The question was which of 11 crystals of four elements comes to a Young's modulus of 366.6 GPa, within 10.0 GPa. I calculated the Young's modulus one candidate at a time with HSE06 in the unnamed code. For each candidate, the volume per atom is known from earlier calculations. Here they are:

```
candidate    structure  volume per atom (Å³)
MgZn3C4N8         R-3m                 10.80
AlGaAu2O4         R-3m                 11.58
MnCd2Re5Ge4       Cmmm                 17.90
TaNbIn2O8           P2                 12.04
Zr3Al3Cu2Rh      P-62m                 16.84
Zr3Al3Cu2Pd      P-62m                 16.94
Mg2GaAgSe4       I-42m                 25.76
Ca2AuBrO2         R-3m                 20.00
AlGaCu2O4         R-3m                 10.47
HfTa3CN3         Pm-3m                 10.87
Ca2SiGeO6        Fm-3m                  9.71
```

Among crystals of four elements, a larger volume per atom has mostly gone with a lower Young's modulus in earlier results, which helped decide which candidate to try. For AlGaCu2O4, the first one I calculated, the result was 189.3 GPa. This was too low, which called for a smaller volume per atom. I chose Ca2SiGeO6 at 9.71 Å³, and the result was 367.7 GPa. That makes this crystal the one being looked for, and the search stops here.